For GeSe2 (I-42d), the biaxial strain in the (110) plane giving a strain normal to the plane of 3.1 % within 0.3 % is located with PET-MAD-S 1.6 calculations in UPET. Results can be obtained at -3, -1.5, +1.5 and +3 % and at no intermediate or additional settings.

At −1.5 %, a value of 1.4 % is obtained.

It is known that a crystal that is stretched in a plane usually gets thinner across it. With the current value too low, −3 % was therefore chosen next, and 2.9 % was obtained. This is within the tolerance, and the search ends.